For Ti2SiGe (P-6m2), the biaxial strain in the (11-20) plane giving a Fermi velocity of 2.97 ×10⁵ m/s, within 0.03 ×10⁵ m/s, is located through PBEsol calculations in GPAW. The available settings are limited to -2, -1, 0, +1 and +2 %. No other values can be run.

Run 1 is at 0 %: 3.03 ×10⁵ m/s. The result exceeds the target. A second run at −2 %, to find the direction, gives 3.24 ×10⁵ m/s.

A linear estimate from the last two runs puts the target at about +0.6 %. The run at +1 %, the closest setting, gives 2.96 ×10⁵ m/s. The result lies within the tolerance, and no further runs are needed.